The mean nearest-neighbour distance of ZrMn2 (P6_3/mmc) is to be brought to 2.5702 Å, within 0.0010 Å. The required share of Zr replaced by Hf is found by runs with PET-OMat-S, done in UPET 0.3.1. Calculations can be carried out at 0, 25, 75 and 100 %, and at no other settings.

The first run is made at 25 %. It gives 2.5844 Å. This result is too high. To find the direction, a second run is needed. At 75 %, it gives 2.5703 Å. With this, the tolerance is met after two runs. No further runs are made.